There are 10 crystals that contain tellurium to choose from. The aim is a density of 5.1 g/cm³, within 0.1 g/cm³. Candidates are calculated one after the other with r2SCAN in the unnamed code. The mean atomic mass requires no new calculation. The table shows it for every candidate.

```
candidate	mean atomic mass (u)
ZnBe3Te4 (P-43m)	75.35
HgTe (zinc blende)	164.09
Sn6Te3SeS2 (Pmmm)	103.18
TlAgTe (Pnma)	146.62
ZnBeTe2 (P-4m2)	82.40
KLuTe2 (R-3m)	117.32
Pb4TeSO10 (Cm)	71.78
BeTe (zinc blende)	68.31
MgTe (zinc blende)	75.95
Hg6Te3SeS2 (Pmmm)	144.12
```

Earlier results suggest a rule that holds for crystals that contain tellurium. Where the mean atomic mass is higher, the density is mostly higher as well. We follow this rule in choosing candidates. The search starts with Hg6Te3SeS2, which gives 9.5 g/cm³. This is too high. The next candidate should have a lower mean atomic mass. We take BeTe, with a mean atomic mass of 68.31 u. It gives 5.0 g/cm³. The search is complete after two runs. This is the crystal sought.